The question taken up next concerns SiC (P3m1): which pressure gives it a mean nearest-neighbour distance of 1.887 Å, to within 0.002 Å? It is settled by calculations with PET-MAD-S 1.6 in UPET. Calculations are available at 0, 5, 10 and 15 GPa and at no other settings.

We begin at 15 GPa, where the calculation yields 1.846 Å. It is known that pressure usually brings the atoms closer together. Given a value that is too low, the search turns to 10 GPa, where the result is 1.858 Å. A straight line through the last two runs reaches the target at about -2.1 GPa. The nearest available setting is 0 GPa, which gives 1.886 Å. With this result inside the tolerance, the search stops here, having taken three runs.